The volume per atom of B2PN (P3m1) depends on the pressure, and the task is to find the setting at which it equals 8.63 Å³ within 0.01 Å³. All calculations use PET-OMat-S in UPET. The calculations are possible at the settings 0, 1.5, 3 and 4.5 GPa and at no others.

At 0 GPa, the first run gives a value of 8.81 Å³.
So far the value is too high. Since pressure lowers the volume per atom, the next setting should lie on the side that corrects this, and 3 GPa was chosen. It gave 8.68 Å³.
By a linear estimate from the two most recent runs, the target lies at about 4.2 GPa. The calculation at the nearest available setting, 4.5 GPa, gives 8.62 Å³.
With this result the target of 8.63 Å³ is met within the tolerance, and the search ends.